This section determines the biaxial strain in the (010) plane at which the density of Cs3I2Br (C2/m) reaches 4.60 g/cm³, within 0.01 g/cm³. The question is answered by calculations with PBEsol in VASP. For this purpose, computations are limited to the values 0, +1, +2 and +3 %.

At 0 %, the first run produces a value of 4.66 g/cm³. It is known that stretching a crystal usually lowers its density. As the value at this stage is too high, the search proceeds to +2 %, which gives 4.55 g/cm³. The last two runs, joined by a straight line, indicate the target at roughly +1.1 %. The closest setting that can be used is +1 %, where the result is 4.60 g/cm³. With this result the target of 4.60 g/cm³ is met within the tolerance, and the search is complete.